The goal was to identify which of 10 crystals of three elements has a minimum direct gap of 2.90 eV to within 0.09 eV. For this purpose, the minimum direct gap was calculated with TASK in VASP 6.6.1, one candidate after another. Prior to these calculations, the crystal structures were relaxed with r2SCAN. The table below gives the known mean atomic mass for every candidate.

```
candidate,structure,mean atomic mass (u)
GaAlN2,I-42d,31.2
PbTiO3,P2_1/m,60.6
TiSnO3,P2_1/m,42.9
ScGaN2,Pmmn,35.7
YScN2,Pmmn,40.5
ScGa5N6,P-4m2,39.8
Al5GaAs6,P3m1,54.5
ZnSiO3,R-3,28.3
GaInP2,P-4m2,61.6
TaCd2N3,C2/m,74.6
```

For crystals of three elements, a higher mean atomic mass has mostly been found alongside a smaller minimum direct gap in earlier results, which informed the order in which candidates were examined. The initial calculation, for Al5GaAs6, gives 2.39 eV. As the value lies below the target, the search continued with TiSnO3, which has a lower mean atomic mass of 42.9 u and gives 2.92 eV. This candidate is accordingly the crystal in question, which brought the search to an end.